This report tracks a search among 10 phosphorus-doped crystals for a substitution energy of 1.642 eV within 0.200 eV, using MACE-MPA-0+D3(BJ) in MACE, one candidate per run. Known change in volume per atom of the candidates, from earlier calculations:

```
candidate  crystal structure                     defect  change in volume (%)
Ga2InN3                   R3  P-doped, cell of 24 atoms                   4.9
InTe                P6_3/mmc  P-doped, cell of 32 atoms                  -1.0
SnO2                    Pbcn  P-doped, cell of 24 atoms                   6.6
SnS2                  P6_3mc  P-doped, cell of 24 atoms                  -0.8
BiSbTe2Se                R3m  P-doped, cell of 35 atoms                  -1.1
SiGe5                   P3m1  P-doped, cell of 24 atoms                  -0.7
Mg2ZnCdO4               P4mm  P-doped, cell of 32 atoms                   5.0
BeO                 wurtzite  P-doped, cell of 72 atoms                   2.5
HfSn2SeS5               P3m1  P-doped, cell of 36 atoms                  -0.5
La2O3                  P-3m1  P-doped, cell of 30 atoms                   5.0
```

Earlier results for phosphorus-doped crystals show that those with a larger change in volume per atom mostly have a higher substitution energy. This guides the choice.

1. P-doped La2O3 comes first and gives 6.598 eV.
2. Above target. The next candidate, P-doped HfSn2SeS5, has a smaller change in volume per atom of -0.5 % and gives 1.581 eV.

The target of 1.642 eV is met, and the search ends with this crystal.